Using AFQMC in the unnamed code with VASP 6.6.1, I compute the bulk modulus of one candidate after another among 13 crystals of two elements until one is at 209.2 GPa to within 6.0 GPa.

I collected the volume per atom of the candidates from earlier calculations:

```
candidate            volume per atom (Å³)
MgO (zinc blende)                   11.95
Be2C (antifluorite)                  6.76
AlN (zinc blende)                   10.54
MgS (rock salt)                     17.44
BN (zinc blende)                     5.87
ScN (zinc blende)                   14.50
SiGe (zinc blende)                  21.14
MgO (CsCl type)                      9.06
BP (zinc blende)                    11.63
BeO (zinc blende)                    6.94
PbF2 (fluorite)                     17.06
BAs (zinc blende)                   13.63
SrF2 (fluorite)                     16.16
```

From what I have seen before for crystals of two elements, the bulk modulus tends to fall as the volume per atom rises. I pick candidates on that basis.

For PbF2, the first candidate, the result is 80.2 GPa. To bring the value up I chose AlN, whose volume per atom of 10.54 Å³ is smaller. Its result is 208.8 GPa. That matches 209.2 GPa within tolerance, so I have my crystal.